Which of 11 crystals that contain aluminium had a band gap of 1.05 eV, within 0.10 eV? We calculated one candidate after another with optB88-vdW in VASP 6.6.1. The geometries used here came from an earlier relaxation with HSE06.

Each candidate's mean atomic mass, known beforehand, is listed here.

<table>
<tr><th>candidate</th><th>structure</th><th>mean atomic mass (u)</th></tr>
<tr><td>Al3Si5N9O</td><td>Pbcm</td><td>20</td></tr>
<tr><td>Al4HgAs4Se</td><td>R3m</td><td>69</td></tr>
<tr><td>Lu2ScAlO6</td><td>C2/m</td><td>52</td></tr>
<tr><td>ScAlGa2O6</td><td>C2/m</td><td>31</td></tr>
<tr><td>La2ScAlO6</td><td>C2/m</td><td>45</td></tr>
<tr><td>Al4CoAs4Se</td><td>R3m</td><td>55</td></tr>
<tr><td>Y2ScAlO6</td><td>C2/m</td><td>35</td></tr>
<tr><td>CaAl4As4Se</td><td>R3m</td><td>53</td></tr>
<tr><td>MgAl4As4Se</td><td>R3m</td><td>51</td></tr>
<tr><td>ScAlIn2O6</td><td>C2/m</td><td>40</td></tr>
<tr><td>ZnAl4As4Se</td><td>R3m</td><td>55</td></tr>
</table>

In earlier results for crystals that contain aluminium, the band gap was mostly smaller when the mean atomic mass was higher. The candidates were chosen with this in mind.

The band gap of ZnAl4As4Se, the first candidate, was 1.52 eV.

This was too high, so the next candidate had a higher mean atomic mass: Al4HgAs4Se, at 69 u. It gave 1.00 eV.

This crystal was the one sought, which ended the search.